### Finding the biaxial strain in the (001) plane at which NbP (I4_1md) reaches a target mean nearest-neighbour distance

Here the task is to tune the biaxial strain in the (001) plane until the mean nearest-neighbour distance of NbP (I4_1md) is 2.5438 Å, within 0.0005 Å. The runs are done with PBE in the unnamed plane-wave code. The available runs cover 0, +0.75, +1.5 and +2.25 %, and no other settings.

At +1.5 %, the first calculation gives 2.5497 Å.
So far the value is too high. Since stretching a crystal usually moves its atoms apart, the next run uses 0 %, which gives 2.5440 Å.
That is close enough to the target of 2.5438 Å, and we stop after two runs.